At which pressure does the minimum direct gap of KYMgN2 (P-4m2) come to 1.75 eV, within 0.01 eV? Runs with PBEsol in Quantum ESPRESSO were made to find out. No runs were possible between or beyond the listed settings, which were 0, 1, 2, 3 and 4 GPa.

A first run at 0 GPa gave 1.55 eV.

With the first run already at the end of the available settings and its result too low, only one side was left to search. The run at 2 GPa followed and gave 1.69 eV.

From the last two runs, a linear estimate pointed to about 2.9 GPa. At 3 GPa, the nearest setting available, the result was 1.74 eV.

This was within the tolerance, and the search ended after three runs.

All runs described above are listed below in the order in which they were made.

```
pressure (GPa)  minimum direct gap (eV)
0                                  1.55
2                                  1.69
3                                  1.74
```